Here the task was to find, among 10 point defects in crystals that contain antimony, a crystal with a change in volume per atom of 13.53 % (tolerance 0.10 %). We worked through them one by one with SCAN calculations in VASP 6.6.1.

Earlier calculations had already given us the distance to the site's neighbours of all the candidates. They are listed here.

```
candidate    crystal structure                                         defect  mean distance to neighbours (Å)
InSb                     I-4m2  25% Hg, −1% biaxial strain in the (001) plane                            3.034
Ag3Sb                     Pmmn                                       16.7% Pb                            3.331
LiSb                    P4/mmm                     Au-doped, cell of 32 atoms                            3.075
AlIn2SbAs2                P3m1                     Hg-doped, cell of 24 atoms                            2.706
Al4Sb3P                     Cm                                       16.7% Te                            2.733
In4Sb3N                  P-4m2                                         25% Cd                            2.361
BaCa2SbN                P4/mmm                                          25% O                            2.600
TiSb2                   I4/mcm                     Ge-doped, cell of 24 atoms                            2.865
Zr2CuSb3                 P-4m2                                       16.7% Si                            2.689
Ga6InSb5As2                R3m                                       16.7% Cd                            2.776
```

Among point defects in crystals that contain antimony, earlier results showed a larger distance to the site's neighbours mostly going with a larger change in volume per atom, and that guided which candidate we picked.

We picked Ge-doped TiSb2 to start with, and it came out at -1.26 %.

To bring the value up, the next pick had a larger distance to the site's neighbours. It was Au-doped LiSb, whose distance to the site's neighbours was 3.075 Å, and the result was 0.17 %.

That was too low, so the next crystal had a larger distance to the site's neighbours. It was Ag3Sb with 16.7% Pb, with 3.331 Å, and it gave 13.47 %.

That matched the target of 13.53 %, and the search ended after three runs.